### On the choice of thickness of a film with (001) faces that gives Ag2SeO4 (Fddd) a desired minimum direct gap

The question here is at which thickness of a film with (001) faces the minimum direct gap of Ag2SeO4 (Fddd) reaches 1.4 eV, within 0.1 eV, and calculations with BLYP+D3(BJ) in SIESTA are used to answer it. The geometries on which these values rest were obtained earlier by relaxation with HSE06. The search is confined to the settings 6.3, 9.4, 12.5 and 15.7 Å, since these are the only ones at which a run can be made.

At 9.4 Å, the starting point, the result is 1.0 eV. The result falls short of the target. With only one run it is not yet known which way the setting should change, so a second run follows at 15.7 Å, and it yields 0.8 eV.

As the result has moved away from the target, the search turns back to 6.3 Å, on the other side, where the result is 1.4 eV. This meets the target 1.4 eV within the tolerance, which concludes the search after three runs.